The question addressed here is which biaxial strain in the (110) plane gives GeFe2O4 (spinel) a density of 5.63 g/cm³, to within 0.01 g/cm³. Runs are carried out with PBEsol in VASP. Calculations can be run only at the following settings: -1.2, 0, +1.2 and +2.4 %.

Run one is made at 0 % and gives 5.68 g/cm³.

It is known that stretching a crystal usually lowers its density. With the present value too high, the search therefore moves to +1.2 %, which returns 5.63 g/cm³. The search therefore stops at +1.2 %, where the value of 5.63 g/cm³ meets the target of 5.63 g/cm³. In all, two runs were needed.